Screening crystals of space group P-4m2 for a target band gap

Candidates from 9 crystals of space group P-4m2 are calculated one by one with HSEsol in the unnamed plane-wave code until one has a band gap of 2.519 eV within 0.100 eV. Structural relaxation was carried out beforehand with PBEsol.

Each candidate's mean atomic mass, already known, is listed in the table.

| candidate | mean atomic mass (u) |
|---|---|
| Gd2O3 | 72.50 |
| NbBiO4 | 60.98 |
| TaBiO4 | 75.65 |
| MgZnO2 | 30.42 |
| HfTiO4 | 48.39 |
| Hf4SiGeSn2O16 | 54.50 |
| BiSbO4 | 65.79 |
| Cu2BrCl | 60.61 |
| CdZnS2 | 60.48 |

For crystals of space group P-4m2, earlier results indicate that the band gap is mostly smaller where the mean atomic mass is higher. This guides the choice.

1. The search begins with HfTiO4, with a band gap of 3.907 eV.
2. The value exceeds the target, so NbBiO4, with a higher mean atomic mass of 60.98 u, comes next and gives 1.526 eV.
3. The straight line through the last two results reaches the target near a mean atomic mass of 55.73 u. The nearest candidate left is Hf4SiGeSn2O16 (54.50 u), with 4.871 eV.
4. A straight line through the last two points gives a mean atomic mass of about 59.06 u. We take CdZnS2, whose mean atomic mass of 60.48 u is nearest among those left, and obtain 2.466 eV.

It is thus the crystal sought, identified after four runs.